For Hf3Co2Si3 (Cmcm), we look for the share of Co replaced by Ni at which the density of states near the Fermi level comes to 0.678 states/eV per atom, within 0.010 states/eV per atom. Each run is a calculation with LDA in VASP 6.6.1. Before these calculations, the structures had been relaxed with another method, r2SCAN. Calculations are available only at the following settings: 0, 25, 50, 75 and 100 %.

The first run, at 75 %, gives 0.551 states/eV per atom. This is too low, and a single run does not show which way to go. So a second run is made at 25 %. It gives 0.685 states/eV per atom. The search therefore ends after two runs, since the result is within the tolerance. For exactly 0.678 states/eV per atom, interpolation between the runs gives about 27.6 %.